The question is which of 11 crystals that contain manganese has an elastic constant C11 of 52.30 GPa, within 8.00 GPa. The elastic constant C11 is calculated for one candidate at a time with PET-OMat-S in UPET. Earlier calculations provide the mean nearest-neighbour distance for all candidates. These values are collected below.

```
candidate      structure  mean nearest-neighbour distance (Å)
MnCo2        cubic Laves                                 2.49
Mn6AlNiC2         P4/mmm                                 2.06
VMn2           CdI2 type                                 2.43
Mn3SeS2            I-4m2                                 2.47
Mn2Fe2Co            I4mm                                 2.43
Mn2TeSe             P3m1                                 2.61
MnHgTe2            P-4m2                                 2.77
Mn3ZnAl5Cu3         P4mm                                 2.59
Mn3Al2Co3          P-4m2                                 2.55
MnAl2RePb2         P-4m2                                 2.69
LiMnBe3Au3            R3                                 2.47
```

For crystals that contain manganese, previous calculations indicate that the elastic constant C11 is mostly lower where the mean nearest-neighbour distance is larger. The candidates are selected on this basis.

The first candidate is Mn3ZnAl5Cu3, whose elastic constant C11 comes out as 225.05 GPa.

The result exceeds the target. The next candidate is therefore MnHgTe2, whose mean nearest-neighbour distance is larger at 2.77 Å. Its result is 57.66 GPa.

This is the crystal that was looked for, and the search stops here.